We look among 13 crystals of space group Imm2 for one whose minimum direct gap is 1.164 eV, to within 0.060 eV. Each candidate is calculated separately with PBE in CP2K. Structure relaxation was done separately, with PBEsol. The mean atomic mass of every candidate is already known:

```
candidate   mean atomic mass (u)
Al3In2AsP4                 50.94
YScGaN3                    40.93
Ga2InAsP2                  65.19
Al2In3P5                   55.33
Al2In3N5                   46.85
AlGa2N3                    34.74
Al2In3As5                  77.30
BaSrPdO3                   63.23
Al2In3Sb5                 100.72
Mg3CdSn2O8                 39.34
BaSrTi2O6                  41.67
KYPdO3                     47.07
AlGa4In2N7                 45.25
```

In earlier results for crystals of space group Imm2, mean atomic mass and minimum direct gap mostly move in opposite directions: a higher mean atomic mass, a smaller minimum direct gap. That tells us where to look.

Al2In3Sb5 first. Its minimum direct gap is 0.415 eV.

The result is below the target, so we move to a lower mean atomic mass. Al2In3As5 has 77.30 u and gives 0.465 eV.

The value falls short. A lower mean atomic mass should help, so Al2In3P5, at 55.33 u. It gives 1.502 eV.

Linear estimate from the last two results: a mean atomic mass of about 62.49 u. The closest remaining candidate is BaSrPdO3 (63.23 u). Result: 0.694 eV.

So this is where the search stops. Going by the results so far and the rule we used to pick candidates, the crystal we want should have a mean atomic mass between 55.33 u and 63.23 u. None of the untried candidates falls in that range. The closest we got was Al2In3P5's, at 1.502 eV.